The question in this part is which of 12 crystals that contain tellurium has a minimum direct gap of 0.78 eV, within 0.07 eV, where the minimum direct gap is calculated for one candidate at a time with LDA in FLEUR. The crystal structures used here had already been relaxed with PBEsol before these calculations were carried out. The following table gives the mean atomic mass of each candidate, which was known before the search.

| candidate | mean atomic mass (u) |
|---|---|
| Ge2Pb3Te5 (R-3m) | 140.5 |
| Cd4Te2SeS (Cm) | 102.0 |
| Hg3PbTe4 (Cm) | 164.9 |
| NaAlTe2 (I4/mcm) | 76.3 |
| NaLiHgTe2 (P-4m2) | 97.1 |
| Ca3Te2Se (P-6m2) | 75.7 |
| Mg3Te2Se (P-6m2) | 67.8 |
| GeSnTe2 (Cm) | 111.6 |
| Na2Te (antifluorite) | 57.9 |
| NaScTe2 (I4/mcm) | 80.8 |
| Zn6TeSe3S2 (P3m1) | 68.4 |
| B2Te5 (I4/m) | 94.2 |

Earlier results for crystals that contain tellurium show that those with a higher mean atomic mass mostly have a smaller minimum direct gap, and this trend was used to guide the choice of candidates. The first candidate is Hg3PbTe4, whose minimum direct gap comes out as 0.60 eV. The value is below the target, so the search moves to a candidate with a lower mean atomic mass. This is Ge2Pb3Te5, whose mean atomic mass is 140.5 u, and it gives 0.54 eV. This does not fit the rule of thumb, since the result for Ge2Pb3Te5 is further from the target, which means that more than the mean atomic mass is involved, and the search continues. Since the result is too low, I chose a crystal with a lower mean atomic mass next, namely Cd4Te2SeS (102.0 u), and it gives 0.26 eV. Contrary to the rule of thumb, the result for Cd4Te2SeS went away from the target, showing that the mean atomic mass is not all that counts, and so the search carries on. Because the last result is too low, NaAlTe2 was taken next, as its mean atomic mass of 76.3 u is lower, and the calculation gives 1.17 eV. Drawing a straight line through the last two results, the target would be reached at a mean atomic mass of about 87.3 u, so the nearest remaining candidate, NaScTe2 (80.8 u), was calculated next and gives 0.74 eV. This value is sufficiently close to the target, so this crystal is the one the search was aiming for.